The question here is which strain along [010] under uniaxial stress gives Hf4CN3 (Cmmm) a transverse strain of 0.30 %, within 0.03 %, and we settled it with PET-OMat-S calculations in UPET 0.3.1. The available runs are restricted to -1.5, -0.75, +0.75 and +1.5 %, and intermediate settings were not computed.

A first calculation at -0.75 % yields 0.15 %. Given that a crystal that is stretched in one direction usually shrinks across it, a value that is too low points toward -1.5 %, and the run there gave 0.30 %. That is close enough to the target, 0.30 %, and the search stops here after two runs.